Adjusting biaxial strain in the (0001) plane to set the mean nearest-neighbour distance of Si6Ge5C (P3m1)

Calculations with PBEsol in GPAW were used to find the biaxial strain in the (0001) plane that brings the mean nearest-neighbour distance of Si6Ge5C (P3m1) to 2.2954 Å within 0.0030 Å. The computed settings are restricted to -3, -1.5, 0, +1.5 and +3 %.

The first run, at 0 %, gives 2.2752 Å.

It is known that stretching a crystal usually moves its atoms apart. As the value so far is too low, the next run used +3 % and yielded 2.3095 Å.

Drawing a straight line through the last two points places the target at about +1.8 %. The run at +1.5 %, the nearest available setting, gives 2.2934 Å.

The result agrees with the target of 2.2954 Å within the tolerance, so no further runs were made.